Among 12 crystals that contain molybdenum, we look for one with a maximum zone-centre phonon frequency without LO shift of 881.1 cm⁻¹, within 30.0 cm⁻¹. The maximum zone-centre phonon frequency without LO shift is calculated with HSE06 using the unnamed code, for one candidate after another.

Earlier calculations already give the volume per atom of each candidate, as listed in the table below.

```
candidate,structure,volume per atom (Å³)
Pt4Mo,I4/m,15.00
WMoO6,P4/n,13.77
Ta5Mo3,P4/mmm,16.95
MoP2,Cmc2_1,14.39
W3Mo2C5,P-6m2,10.22
Rh2WMo,P4/mmm,14.35
VMoSi4,C2/m,12.85
NbCu6Mo,P4/mmm,13.00
AlMoO4,Cmmm,9.75
TaW5Mo2,I4/mmm,15.91
NbMoSi,P-62m,15.16
MoB,Cmcm,10.15
```

In earlier results for crystals that contain molybdenum, the volume per atom and the maximum zone-centre phonon frequency without LO shift have mostly moved in opposite directions, so that a larger volume per atom usually means a lower maximum zone-centre phonon frequency without LO shift. We follow this pattern when choosing the next candidate.

1. We begin with Pt4Mo. Its maximum zone-centre phonon frequency without LO shift comes out as 176.6 cm⁻¹.
2. That is too low, so the next candidate should have a smaller volume per atom: AlMoO4, at 9.75 Å³. It gives 886.0 cm⁻¹.

With this result the search ends: this crystal is the one that was looked for.